**Adjusting biaxial strain in the (001) plane in Si2Ge2SnC (Cm) until the mean nearest-neighbour distance matches the target**

I want to find the biaxial strain in the (001) plane at which the mean nearest-neighbour distance of Si2Ge2SnC (Cm) reaches 2.1620 Å, within 0.0020 Å, using PBE calculations in VASP. My runs have to be done at one of -1.2, 0, +1.2 and +2.4 %.

The first run, at +2.4 %, gives 2.1749 Å. Result is too high. From physics, stretching a crystal usually moves its atoms apart. Next I ran +1.2 %, and it gave 2.1631 Å. Close enough to 2.1620 Å. Search done.